# Matching a required maximum instantaneous d-shell moment within a set of crystals that contain tellurium

Which of 8 crystals that contain tellurium reaches a maximum instantaneous d-shell moment of 1.799 μB within 0.100 μB? I address this with PBEsol+DMFT calculations in w2dynamics, one candidate after another. Before these calculations, I relaxed the crystal structures with a different method, HSE06. DMFT describes the paramagnet at 600 K. The table gives the maximum lasting d-shell moment of every candidate, as obtained in earlier calculations.

```
candidate           max. lasting moment of a d shell (μB)
SrMnTeO6 (P312)                                     2.965
Li3VTe4 (P-43m)                                     0.000
MnTe (zinc blende)                                  4.825
Mn3CdTe4 (P-43m)                                    4.827
MnCuAgSiTe4 (I-4)                                   4.833
VAg3Te4 (P-43m)                                     0.200
MnCd3Te4 (P-43m)                                    4.831
MnCdTe2 (P-4m2)                                     4.830
```

In earlier results for crystals that contain tellurium, candidates with a larger maximum lasting d-shell moment mostly showed a larger maximum instantaneous d-shell moment. I choose the next candidate accordingly. I begin with MnTe and find a maximum instantaneous d-shell moment of 4.843 μB. Since the value is too high, the next candidate should have a smaller maximum lasting d-shell moment. I take VAg3Te4 (0.200 μB), which yields 1.827 μB. This crystal is the one sought, as its value is close enough to 1.799 μB to meet the tolerance.